The question is which of 12 crystals that contain fluorine has a minimum direct gap of 5.0 eV, within 0.2 eV. The minimum direct gap is calculated with LDA in ABINIT 10.8.3, for one candidate at a time. These calculations start from structures relaxed with r2SCAN. The mean atomic mass is already known for all candidates. It is given in the table below.

| candidate | mean atomic mass (u) |
|---|---|
| Rb2KAsF6 (Fm-3m) | 40 |
| RbZnF3 (cubic perovskite) | 42 |
| BiF3 (Fm-3m) | 66 |
| ZnTlF3 (cubic perovskite) | 65 |
| Cs2TiF6 (P-3m1) | 48 |
| RbO3F (R3m) | 30 |
| KZnF3 (cubic perovskite) | 32 |
| NaPF6 (Fm-3m) | 21 |
| CsPbF3 (cubic perovskite) | 79 |
| InF3 (Fm-3m) | 43 |
| Rb2KScF6 (Fm-3m) | 37 |
| Rb2KAlF6 (Fm-3m) | 35 |

For crystals that contain fluorine, a higher mean atomic mass mostly goes with a smaller minimum direct gap. The search uses this as a guide.

1. The search begins with Rb2KScF6, which gives 6.3 eV.
2. This lies above the target. A crystal with a higher mean atomic mass is tried next: Cs2TiF6, at 48 u. The result is 5.0 eV.

This crystal fits. Two runs were made in all.